To find where the mean nearest-neighbour distance of Si2GeSn3N8 (Pm) comes to 1.819 Å, within 0.001 Å, we vary the pressure and calculate each setting with LDA in CP2K. Each candidate setting must come from this list: 0, 2, 4 and 6 GPa.

The first run, at 2 GPa, gives 1.817 Å.
The current value is too low. It is known that pressure usually brings the atoms closer together, so the search shifts to 0 GPa and finds 1.822 Å.
No setting meets the target. The neighbours 0 GPa and 2 GPa bracket 1.819 Å, but both miss it by more than the tolerance allows. Of the two, 2 GPa comes closest with 1.817 Å, and a straight line between them crosses the target near 1.2 GPa.